# Screening films that contain arsenic by work function

Which of 13 films that contain arsenic has a work function of 4.41 eV, within 0.06 eV? The work function is calculated with PBE in GPAW, one candidate at a time.

For each candidate, the mean nearest-neighbour distance is known from earlier calculations:

| candidate | crystal structure | film | mean nearest-neighbour distance (Å) |
|---|---|---|---|
| NbAs2(010) | C2/m | 5.1 Å | 2.60 |
| LaIr2As2(100) | P4/nmm | 8.7 Å | 2.59 |
| TaAs(100) | I4_1md | 5.2 Å | 2.58 |
| Mo2AsP(010) | Pmc2_1 | 19.2 Å | 2.46 |
| Rh3Ge2As(100) | – | 9 Å, As at the surface | 2.45 |
| Ba6AlIn2As3(010) | – | 8 Å, In at the surface | 3.06 |
| CaV2As2(11-20) | P-3m1 | 5.9 Å | 2.49 |
| Mn3AsP2(001) | – | 9 Å, As at the surface | 2.30 |
| SrNi2As2(101) | I4/mmm | 7.7 Å | 2.47 |
| NbVAsP(100) | Imm2 | 8.3 Å | 2.44 |
| Sc2AlAs3(001) | Immm | 17.2 Å | 2.65 |
| SrAg4As2(10-11) | R-3m | 3.9 Å | 2.64 |
| InAs(001) | rock salt | 14.4 Å | 2.83 |

Earlier results show a trend for films that contain arsenic. Those whose mean nearest-neighbour distance is larger mostly have a smaller work function, and this guides the selection.

For TaAs(100), the first candidate, the work function comes out at 4.65 eV.

To bring the value down, Sc2AlAs3(001) is chosen for its larger mean nearest-neighbour distance of 2.65 Å. It yields 4.13 eV.

A linear estimate from the last two results points to a mean nearest-neighbour distance near 2.61 Å. The closest remaining candidate is NbAs2(010), at 2.60 Å, with 4.40 eV.

This crystal meets the target of 4.41 eV, and the search stops here.